At which pressure does the Fermi velocity of GaBAsN (P3m1) reach 10.127 ×10⁵ m/s, to within 0.008 ×10⁵ m/s? Calculations with LDA+SOC in GPAW answer this. Before these calculations, each structure was relaxed using rev-vdW-DF2. Calculations are limited to 0, 0.5, 1 and 1.5 GPa.

A first run is made at 0 GPa. It gives 10.025 ×10⁵ m/s. Since the first run sat at the edge of the available settings and its value was too low, the remaining settings all lie on one side. Of these, 1 GPa is tried next and gives 10.132 ×10⁵ m/s. This lies close enough to the target of 10.127 ×10⁵ m/s, and the search stops after two runs. By interpolation, the setting for exactly 10.127 ×10⁵ m/s is about 0.953 GPa.